We calculate the elastic constant C11 of 12 crystals of space group P-4m2 one by one with MACE-MPA-0 in MACE 0.3.16 until one lands within 8 GPa of 278 GPa. The following table gives the volume per atom of the candidates, taken from earlier calculations.

```json
[
  {"candidate": "Mn2Au3Rh3", "volume per atom (Å³)": 15.6},
  {"candidate": "V3Ga2Fe3C2", "volume per atom (Å³)": 11.5},
  {"candidate": "LiMg2Sc3In2", "volume per atom (Å³)": 22.1},
  {"candidate": "ScZnInC2", "volume per atom (Å³)": 15.4},
  {"candidate": "Al2CS", "volume per atom (Å³)": 15.3},
  {"candidate": "FePd3Pt4", "volume per atom (Å³)": 15.1},
  {"candidate": "Si3Ge", "volume per atom (Å³)": 21.1},
  {"candidate": "MgFeTe2", "volume per atom (Å³)": 31.4},
  {"candidate": "In2PN", "volume per atom (Å³)": 20.5},
  {"candidate": "Zn3CdTe2O2", "volume per atom (Å³)": 20.5},
  {"candidate": "Mn2Co3Pt3", "volume per atom (Å³)": 13.5},
  {"candidate": "NiPd2MoGe2", "volume per atom (Å³)": 15.0}
]
```

Within crystals of space group P-4m2, a larger volume per atom mostly means a lower elastic constant C11, as earlier results show. This trend steers the selection.

First, Mn2Au3Rh3 yields 215 GPa. Below target. Next comes V3Ga2Fe3C2, with a smaller volume per atom (11.5 Å³), and the result is 363 GPa. The straight line through the two latest results hits the target near a volume per atom of 13.9 Å³. Mn2Co3Pt3, at 13.5 Å³, is the nearest remaining choice and returns 278 GPa. That value meets the target, which identifies this crystal and ends the search.